TaNbP2 (Pc): adjusting share of P replaced by Si to reach a wanted lattice parameter b

To see at which share of P replaced by Si TaNbP2 (Pc) attains a lattice parameter b of 4.7086 Å, within 0.0020 Å, we run a sequence of calculations with PBEsol in VASP 6.6.1. The calculations are limited to a fixed set of settings, namely 0, 6.25, 12.5 and 25 %, and no values in between are available.

We begin at 0 % and obtain 4.6880 Å. The first run used a setting at one end of the available range, and its value came out too low. Only settings on one side remain, so the next run uses 12.5 %. It gives 4.7124 Å. Since the results at 0 % and 12.5 % bracket the target, the next run is at 6.25 %, in between. We obtain 4.7072 Å. With this the target of 4.7086 Å is reached within the tolerance, and the search ends after three runs. Between the runs, by interpolation, precisely 4.7086 Å corresponds to about 7.93 %.